The question is which of 15 crystals of three elements reaches a formation energy of -1.96 eV/atom, within 0.10 eV/atom. We answer it by calculating one candidate after the other with PBE in VASP 6.6.1.

The mean nearest-neighbour distance of each candidate is known from earlier calculations and is listed below.

<table>
<tr><th>candidate</th><th>mean nearest-neighbour distance (Å)</th></tr>
<tr><td>AlSbO4 (P3_121)</td><td>1.79</td></tr>
<tr><td>BaHfS3 (P6_3/mmc)</td><td>2.73</td></tr>
<tr><td>ZrSi3O8 (Cm)</td><td>1.74</td></tr>
<tr><td>Si5Ge3C4 (Pm)</td><td>1.94</td></tr>
<tr><td>CoNiCu2 (P3m1)</td><td>2.48</td></tr>
<tr><td>SiGeSn2 (P2/m)</td><td>2.59</td></tr>
<tr><td>Sr3Mg3N4 (P2/m)</td><td>2.21</td></tr>
<tr><td>In4As3P (R3m)</td><td>2.64</td></tr>
<tr><td>Al3InAs4 (P-43m)</td><td>2.51</td></tr>
<tr><td>AlBiO3 (I4/mcm)</td><td>2.03</td></tr>
<tr><td>Mg5Se2S3 (R3m)</td><td>2.49</td></tr>
<tr><td>YReSi (P4/nmm)</td><td>2.68</td></tr>
<tr><td>Si2GeSn3 (Imm2)</td><td>2.60</td></tr>
<tr><td>TaAg4W3 (Im-3m)</td><td>2.80</td></tr>
<tr><td>TaW2O8 (Cmmm)</td><td>1.95</td></tr>
</table>

To choose the next candidate, we use a trend seen in earlier results for crystals of three elements: where the mean nearest-neighbour distance is larger, the formation energy is mostly higher as well.

The first candidate is Al3InAs4, and its formation energy comes out as -0.41 eV/atom.

This is too high, so we turn to a crystal with a smaller mean nearest-neighbour distance: AlBiO3, whose mean nearest-neighbour distance is 2.03 Å. It gives -2.05 eV/atom.

This crystal meets the requirement, which completes the search.